**Screening crystals that contain aluminium for a target effective hole mass**

The search is for a crystal among 13 crystals that contain aluminium whose effective hole mass is 0.63 mₑ within 0.04 mₑ. Calculations with PBEsol in SIESTA 5.4.2 are done for one candidate at a time.

Values of band gap known from earlier calculations are listed below for each candidate:

```
candidate	structure	band gap (eV)
Sc6AlInN8	Pmm2	0.300
Al2GaSb3	P3m1	0.564
LuScAl2O6	I-42m	3.022
MgAl2C2	P-3m1	1.632
ScAlAsP	Cc	1.217
Al2GaIn3N6	Cm	0.767
TaAlPb2O6	P4/mmm	1.382
YScAl2O6	Fm-3m	1.754
ScAl3N4	C2/m	2.105
AlGaSbP	R3m	0.392
Al3Ga2AsP4	R3m	1.267
LiMg2AlSe4	I-42m	2.784
Al7InN8	Cm	2.792
```

The choice was guided by a trend seen in earlier results for crystals that contain aluminium: a larger band gap mostly comes with a larger effective hole mass. The search begins with AlGaSbP. Its effective hole mass comes out as 0.14 mₑ. As the result is below the target, YScAl2O6 was chosen next for its larger band gap (1.754 eV). This gives 0.68 mₑ. The linear estimate based on the last two points gives a band gap of about 1.628 eV. Among the candidates not yet calculated, MgAl2C2 is closest at 1.632 eV. It gives 0.60 mₑ. This is therefore the crystal that was being looked for, with the target of 0.63 mₑ met within tolerance.